# AlGaIn2P4 (R3m): pressure for a specified lattice parameter a

The pressure that brings the lattice parameter a of AlGaIn2P4 (R3m) to 3.989 Å ± 0.002 Å is sought, using CHGNet 0.3.0 in the chgnet package. The answer must come from runs at 0, 1, 2 and 3 GPa, since these are the only settings that can be computed.

The first run, at 0 GPa, gives 4.010 Å.

The value is too high. Since pressure usually shortens the lattice parameters, the next run uses 1 GPa, which gives 3.989 Å. This is close enough to 3.989 Å. The search is complete.